### Finding the right pressure for a chosen minimum direct gap in Sc3GaO6 (R-3)

We set out to find which pressure gives Sc3GaO6 (R-3) a minimum direct gap of 4.31 eV, within 0.01 eV, by calculating with LDA in FLEUR. Before any of these values were calculated, the structures were relaxed using PBE. The calculations can only be run at a fixed set of settings, however: 0, 3, 6 and 12 GPa.

We begin at 0 GPa, which yields 4.24 eV.

The search began at an extreme setting, and the result came out too low. That leaves settings on one side only. Trying 3 GPa next gives 4.31 eV.

This falls within the tolerance of the target, and the search ends after two runs.